## Adjusting biaxial strain in the (0001) plane to reach a target band gap in AlGa2InO6 (R3)

This section finds the biaxial strain in the (0001) plane at which the band gap of AlGa2InO6 (R3) comes to 3.10 eV, within 0.01 eV, using calculations with rSCAN in GPAW. The geometries come from an earlier relaxation with PBE. Calculations are available only at -1.5, -1, -0.5 and 0 %.

A first run at 0 % yields 3.04 eV. The search began at the end of the range of settings, where the result came out too low. This leaves settings on one side only. With -1 % the calculation gives 3.18 eV. By a linear estimate from the last two runs, the target lies at about -0.43 %. The closest setting that can be used is -0.5 %, and it gives 3.11 eV. Since the value is now within the tolerance, no further runs are needed. The search took three runs in all.